Crystals of space group P2/m: identification of a crystal with a target band gap

The task is to find which of 10 crystals of space group P2/m has a band gap of 0.67 eV, within 0.08 eV. The band gap is calculated for one candidate at a time with LDA in CP2K. All calculations used geometries relaxed beforehand with PBE.

The table below gives the mean atomic mass for each candidate.

| candidate | mean atomic mass (u) |
|---|---|
| Mg3CdO4 | 31.17 |
| Fe2CoNi | 57.33 |
| CoBiTe | 131.84 |
| CrFeAs4 | 67.92 |
| ScAlIn2N4 | 44.70 |
| Sc2AlInN4 | 35.97 |
| Al3Ga3Fe2 | 50.23 |
| Ti3Al2Ga | 44.55 |
| Mg3ZnO4 | 25.29 |
| Na5AgF6 | 28.07 |

Among crystals of space group P2/m, a higher mean atomic mass has mostly been found together with a smaller band gap in earlier results. This trend is used to select candidates.

1. First run: Na5AgF6, with a band gap of 2.11 eV.
2. The result exceeds the target. The next candidate has a higher mean atomic mass: CrFeAs4 (67.92 u), which gives 0.00 eV.
3. A straight line through the last two results puts the target at a mean atomic mass of about 55.27 u. Of the remaining candidates, Fe2CoNi comes nearest (57.33 u), and it gives 0.00 eV.
4. Below target. Next is Sc2AlInN4, with a lower mean atomic mass (35.97 u). Result: 1.33 eV.
5. Fitting a straight line to the last two points, the target corresponds to a mean atomic mass near 46.57 u. ScAlIn2N4, at 44.70 u, is the nearest candidate left and yields 0.67 eV.

The crystal therefore matches the target, and no further candidates are needed.